Which of 14 crystals of space group Imm2 has a band gap of 0.93 eV, within 0.05 eV? The band gap is calculated with PBE in Quantum ESPRESSO, one candidate at a time. Before these calculations, the structures had been relaxed with a different method, PBEsol. The mean atomic mass of each candidate is already known and listed below.

```
candidate    mean atomic mass (u)
CsInP2S6                    50.20
GaIn2P3                     65.38
NiPtRuSi6                   58.15
AlIn2N3                     49.77
Sc2Al2GaSb5                 82.24
TaNbSb2                    129.34
Sc2Al2GaP5                  36.85
GaIn2As3                    87.35
YScGaN3                     40.93
TaNbAsP                     94.94
ScAlInN3                    38.13
Ga5As3P2                    63.53
GaIn2Sb3                   110.77
In2Te3                     122.49
```

For crystals of space group Imm2, earlier results suggest that a higher mean atomic mass usually comes with a smaller band gap, so the choice follows that trend.

1. The calculation for NiPtRuSi6, the first candidate, gives a band gap of 0.00 eV.
2. A candidate with a lower mean atomic mass should bring the value up. The next one is ScAlInN3, whose mean atomic mass is 38.13 u, and it gives 1.94 eV.
3. A straight line through the last two results puts the target at a mean atomic mass of about 48.55 u. Of the remaining candidates, AlIn2N3 comes nearest (49.77 u) and gives 0.56 eV.
4. The last value is too low. Choosing a lower mean atomic mass leads to YScGaN3, with a mean atomic mass of 40.93 u, which gives 0.96 eV.

This matches the target of 0.93 eV within the tolerance. The crystal sought has been found.